### Finding the share of Nb replaced by Ta that gives Nb3AlCN3 (Pmm2) the wanted density

Using PBE in Quantum ESPRESSO 7.5, we look for the share of Nb replaced by Ta at which the density of Nb3AlCN3 (Pmm2) equals 7.143 g/cm³ to within 0.300 g/cm³. Keep in mind that calculations are available only at 0, 33.3, 66.7 and 100 %, so the answer has to be one of these settings.

A first run at 66.7 % gives 10.626 g/cm³. This is too high, and one run does not tell us which way to go. A second run at 100 % gives 12.377 g/cm³.

Fitting a straight line to the last two results suggests 0 %. Rounding to the nearest available setting, we run 0 % and get 7.124 g/cm³. The result lies within the tolerance, and we are done.